## MnFeBi2O6 (R3): choice of biaxial strain in the (0001) plane for a target mean nearest-neighbour distance

PBEsol calculations in VASP are used to find the biaxial strain in the (0001) plane that gives MnFeBi2O6 (R3) a mean nearest-neighbour distance of 2.035 Å. A result within 0.001 Å counts as a match. Calculations can be run at -1, 0, +1 and +2 % and at no other settings.

The search starts at 0 %. The result there is 2.022 Å. A value that is too low calls for a change of setting. It is known that stretching a crystal usually moves its atoms apart. This points to +1 %. With +1 %, the value is 2.028 Å. The last two points, joined by a straight line, meet the target at about +2.2 %. The closest setting on offer is +2 %. There the value is 2.034 Å. This is within the tolerance of the target. The search ends.

The following table collects the runs discussed above, from first to last.

```
strain (%)  mean nearest-neighbour distance (Å)
0                                         2.022
1                                         2.028
2                                         2.034
```